## Which of the crystals that contain germanium meets a set transverse speed of sound

The aim was to find which of 12 crystals that contain germanium had a transverse speed of sound of 2.823 km/s, within 0.050 km/s. The transverse speed of sound was calculated for one candidate at a time with PBEsol in the unnamed code. Each candidate's mean atomic mass was available in advance and is tabulated here.

| candidate | structure | mean atomic mass (u) |
|---|---|---|
| CaGeO3 | cubic perovskite | 32.14 |
| Ca2Ge3O8 | C2/m | 32.77 |
| Lu2Ge2O7 | Fd-3m | 55.20 |
| SrAlGaGe2O8 | P3 | 35.20 |
| Cd2SiGeAs2P2 | C2 | 67.17 |
| Al2GeSe | I-42d | 51.39 |
| SiGeSn2O8 | I-4m2 | 38.84 |
| Zr2Si3GeO12 | P2 | 29.52 |
| FeCo2Ge | Heusler | 61.59 |
| ZnAg2GeSe2S2 | Fmm2 | 71.98 |
| BaPdSiGe2 | I4mm | 83.42 |
| HfGe2N4 | Cc | 54.25 |

Earlier results for crystals that contain germanium showed that those with a higher mean atomic mass mostly had a lower transverse speed of sound. This trend guided the choice of candidates.

The search began with BaPdSiGe2, which gave 2.565 km/s.

Below target, so the search moved to a lower mean atomic mass: ZnAg2GeSe2S2 (71.98 u) gave 1.906 km/s.

Against expectation, ZnAg2GeSe2S2 moved the result away from the target, showing that the mean atomic mass did not account for everything. The search continued. Since the value fell short of the target, Al2GeSe was chosen for its lower mean atomic mass of 51.39 u. Its result was 2.921 km/s.

A straight line through the last two results put the target at a mean atomic mass of about 53.38 u. Of the remaining candidates, HfGe2N4 came nearest (54.25 u) and gave 3.455 km/s.

The result for HfGe2N4 moved away from the target, against the rule of thumb, so the mean atomic mass was not all that counted. The search continued. Since the value exceeded the target, Cd2SiGeAs2P2 was chosen for its higher mean atomic mass of 67.17 u. Its result was 2.646 km/s.

A straight line through the two latest results set the target near a mean atomic mass of 64.34 u, so FeCo2Ge, at 61.59 u, was calculated next. It gave 2.784 km/s.

It matched 2.823 km/s within the tolerance, which identified it as the crystal looked for. The search took six runs.